Exercise: which of 17 crystals that contain manganese has a volume per atom of 22.551 Å³, within 0.400 Å³? The volume per atom is calculated one candidate at a time with SevenNet-l3i5 in SevenNet. Each candidate's mean atomic mass, known in advance, is given below.

```
candidate       structure  mean atomic mass (u)
NbMnTlCo            F-43m                 102.8
MnP                  Pnma                  43.0
MnCoN2                R3m                  35.5
MnCoBiSb3              Pm                 114.7
CaMnF4             I4/mcm                  28.5
MnNi3N             P4/mmm                  49.0
MnCoS               P-43m                  48.6
MnGaInO4              R3m                  43.4
MnZn4S5              P3m1                  47.7
ScMnBi2O6              R3                  61.4
MnCoSb       half-Heusler                  78.5
MnPd3              I4/mmm                  93.5
MnSi                P2_13                  41.5
NbMnAlCo            F-43m                  58.4
Ba2TiMnO6          P4/mmm                  47.3
MnFe2Co5Pt4          Pmmm                 103.5
Mn3Ni3GeP2            P-6                  52.8
```

For crystals that contain manganese, earlier results indicate that the volume per atom is mostly larger where the mean atomic mass is higher. The choice of candidates follows this trend.

1. For MnP, the first candidate, the calculation gives 11.947 Å³.
2. The result is below target, so a higher mean atomic mass is called for. MnFe2Co5Pt4 has 103.5 u and comes out at 12.674 Å³.
3. This is too low, so a crystal with a higher mean atomic mass is tried next: MnCoBiSb3, whose mean atomic mass is 114.7 u. It gives 22.478 Å³.

This is the required crystal. The search took three runs.